VReTe3S (P3m1): adjusting the pressure to match a given density of states near the Fermi level

Here is a search problem. For VReTe3S (P3m1), at which pressure does the density of states near the Fermi level come to 0.86 states/eV per atom within 0.01 states/eV per atom? The runs use rVV10 in VASP. A relaxation with r2SCAN+D3(BJ) provided the crystal structures for these calculations. Keep in mind that results can be obtained for 0, 1, 2, 3 and 4 GPa only, so those are the settings we can check.

At 0 GPa, the first calculation gives 1.01 states/eV per atom. We began at one end of the range and got a value above the target. The search can only continue in one direction now. Trying 1 GPa gives 0.99 states/eV per atom.

That step helped but fell short. Going on to 2 GPa gives 0.95 states/eV per atom. The last two runs define a straight line that meets the target at around 4.2 GPa. At 4 GPa, the closest setting, we get 0.86 states/eV per atom. The result falls within the tolerance, so the search is finished after four runs.